Search over pressure for a chosen change in volume per atom of InN (wurtzite)

For InN (wurtzite), the pressure that gives a change in volume per atom of −7.1 %, within 0.5 %, is sought with PBEsol calculations in Quantum ESPRESSO. Available settings for runs: 5, 10, 15 and 20 GPa, and none in between.

The first run, at 5 GPa, gives −3.3 %. The first run used the extreme setting and gave a value that is too high, so only settings on one side remain. The next is 15 GPa, which gives −8.6 %. On a straight line through the last two points, the target lies at about 12.2 GPa. A run at the nearest setting, 10 GPa, gives −6.1 %. No available setting hits −7.1 %. The results for the neighbours 10 GPa and 15 GPa bracket it without either falling within tolerance. The best is 10 GPa at −6.1 %. Linear interpolation estimates about 12.0 GPa.